Screening crystals of space group C2 by volume per atom

Among 10 crystals of space group C2, we search for a volume per atom of 25.2 Å³, with a tolerance of 0.5 Å³. The volume per atom is calculated for one candidate after another, with PBEsol in VASP. We already know the mean atomic mass for all candidates. The table shows these values.

```json
[
  {"candidate": "ZrPbI6", "mean atomic mass (u)": 132},
  {"candidate": "InSbSe4", "mean atomic mass (u)": 92},
  {"candidate": "Mg2BeS3", "mean atomic mass (u)": 26},
  {"candidate": "Cd2Sb3As", "mean atomic mass (u)": 111},
  {"candidate": "H18C8N4O5", "mean atomic mass (u)": 7},
  {"candidate": "HfIn4SiO6", "mean atomic mass (u)": 63},
  {"candidate": "GaIn3Cu4Se8", "mean atomic mass (u)": 81},
  {"candidate": "Ag2HgGeSe4", "mean atomic mass (u)": 101},
  {"candidate": "Tl2PtS3", "mean atomic mass (u)": 117},
  {"candidate": "MgTiCl6", "mean atomic mass (u)": 36}
]
```

Among crystals of space group C2, a higher mean atomic mass mostly goes with a larger volume per atom. This is known from earlier results. It guided my choice.

We start with ZrPbI6. The result is 42.8 Å³. Since the result is too high, we look for a lower mean atomic mass. MgTiCl6 has 36 u. Its result is 25.1 Å³. This is within the tolerance of the target. So this is the crystal we were looking for.